Selecting from crystals of space group R32 by mean nearest-neighbour distance

The candidates are 15 crystals of space group R32. The goal is a mean nearest-neighbour distance of 2.7566 Å, within 0.0400 Å. Each candidate is calculated separately with PBEsol in Quantum ESPRESSO.

The mean atomic mass of every candidate is already known and is listed below.

```
candidate  mean atomic mass (u)
SrTiIn2O6                 46.11
HfAl2PbO6                 53.56
YAl2GaO6                  30.86
CuP2HO6                   22.25
Zr3Nb3Hg2                119.20
Mo3P2C                    60.30
SrSc2NbO6                 36.64
Au5As                    176.63
SrAl2PbO6                 44.48
SrZr3O6                   45.73
KLiBi2O6                  56.00
BaTiAl2O6                 33.52
Ti3Ta3Al2                 92.55
NaLiTa2S6                 58.42
NaP2HO6                   18.19
```

For crystals of space group R32, earlier results show a trend. Where the mean atomic mass is higher, the mean nearest-neighbour distance is mostly larger. The choice of candidates follows this trend. The first candidate is HfAl2PbO6. Its mean nearest-neighbour distance comes out as 1.9698 Å. Since the value is too low, the next crystal needs a higher mean atomic mass. Zr3Nb3Hg2 has a mean atomic mass of 119.20 u. Its calculated value is 2.7577 Å. This crystal meets the tolerance. The search among candidates is complete.